To establish the share of Ge replaced by Sn at which the lattice parameter a of GeC (single layer) equaled 3.341 Å to within 0.020 Å, a series of PBE calculations was run in CP2K. Only the settings 0, 25, 50, 75 and 100 % were available for the calculations.

The first run, at 0 %, gave 3.247 Å. An extreme setting was used first, and its result was too low. This left settings on one side only. Of these, 25 % was calculated next, with a result of 3.338 Å. With this value within the tolerance, the search ended.